We have 10 crystals that contain scandium and want the one whose effective hole mass is 1.028 mₑ, give or take 0.030 mₑ. Each candidate is calculated separately with PW91 in SIESTA. The crystal structures were relaxed beforehand with PBE, not with the method used for these values.

Earlier calculations give the following minimum direct gaps for the candidates:

\begin{tabular}{lrr}
\hline
candidate & structure & minimum direct gap (eV) \\
\hline
Y3Sc2InN6 & P3m1 & 1.04 \\
NaScHf2O6 & I-42m & 3.11 \\
Sc5AlIn2N8 & P3m1 & 1.57 \\
MgSc6HfO12 & C2 & 4.03 \\
LaScGaN3 & P3m1 & 0.97 \\
NaScZr2O6 & I-42m & 3.08 \\
Sc4Ti3O12 & R-3 & 2.68 \\
ScAlInN3 & P3m1 & 2.25 \\
YScInN3 & Imm2 & 1.51 \\
NaScSn2O6 & I-42m & 1.34 \\
\hline
\end{tabular}

Looking at earlier results for crystals that contain scandium, the ones with a larger minimum direct gap mostly show a larger effective hole mass, so the minimum direct gap serves as a guide in the choice.

For NaScHf2O6, the first one tried, the effective hole mass is 1.234 mₑ. We are above the target, so I chose Sc4Ti3O12, which has a smaller minimum direct gap (2.68 eV). The calculation gives 1.010 mₑ. So this crystal is the one, found after two runs.